We look for the biaxial strain in the (10-10) plane that gives TaMoC2 (R-3m) a volume per atom of 10.824 Å³, to within 0.020 Å³. Each run is a PET-OMat-S calculation in UPET 0.3.1. Only a limited set of settings is available. It consists of 0, +1.2, +2.4 and +3.6 %.

The first run, at +1.2 %, gives 10.981 Å³.
Our value is too high. Because stretching a crystal usually gives it more volume, the search moves toward 0 %. That run gives 10.823 Å³.
Close enough. The target of 10.824 Å³ is reached, and the search ends after two runs.
Between the runs, an interpolation puts exactly 10.824 Å³ at about +0.01 %.